Choice of strain along [001] under uniaxial stress for a target uniaxial stress of SiO2 (I4_1/amd)

For SiO2 (I4_1/amd), the strain along [001] under uniaxial stress giving a uniaxial stress of 2.71 GPa (within 0.60 GPa) is determined by AM05 calculations in SIESTA. Only the settings -2, -1, +1 and +2 % are accessible to the calculations.

A first run at -2 % gives -6.00 GPa. The result so far is too low. The search continues on the side indicated by the fact that more stretching needs more tensile stress, with +1 % giving 2.88 GPa. The result is within tolerance, which ends the search after two runs.